### The pressure needed for a given transverse speed of sound of NaCl (rock salt)

For NaCl (rock salt), the question is which pressure gives a transverse speed of sound of 2.656 km/s, with a tolerance of 0.010 km/s. The runs use PBEsol in VASP. Calculations are available only at 0, 2, 4 and 6 GPa.

At 6 GPa, the first calculation gives 2.923 km/s. At the first setting, which lies at the edge of the range, the value was too high. The search continues on the only side left, with 4 GPa, and the result is 2.866 km/s. That moved toward the target without reaching it. The next run goes further, to 0 GPa, and gives 2.656 km/s. That is close enough to the target of 2.656 km/s, and the search stops here.